For Al2Ga4SbP5 (Cm), the aim is a mean nearest-neighbour distance of 2.3533 Å, within 0.0020 Å, and the quantity to be varied is the biaxial strain in the (010) plane. The calculations were carried out at the PBEsol level in VASP. Calculations are, however, available only at -1.6, -0.8, 0, +0.8 and +1.6 %, so the answer must be drawn from these settings alone.

The calculation at +0.8 % returns 2.3844 Å.

It is known that stretching a crystal usually moves its atoms apart. As the result obtained so far is too high, the search moves accordingly to 0 %, where the value is 2.3740 Å.

On a linear estimate, the target should be met at approximately −1.59 %. The closest setting on offer is −1.6 %, and there the result is 2.3522 Å.

The target of 2.3533 Å is thereby met to within the tolerance, and the search stops here.